### Reaching a set lattice parameter b in Ge6Te2Se3S (C2/m) by changing the pressure

The question is at which pressure the lattice parameter b of Ge6Te2Se3S (C2/m) reaches 3.962 Å, within 0.004 Å. We answer it with PET-OMat-S calculations in UPET. The available runs are at 0, 1.5, 3 and 4.5 GPa only.

The first calculation is at 0 GPa, and it gives 4.050 Å. The current value is too high, and pressure usually shortens the lattice parameters. So the next run uses 1.5 GPa. The result is 4.020 Å. A linear estimate through the last two runs points to about 4.4 GPa. We run the nearest setting, 4.5 GPa, and obtain 3.961 Å. That is within the tolerance, so the search stops here.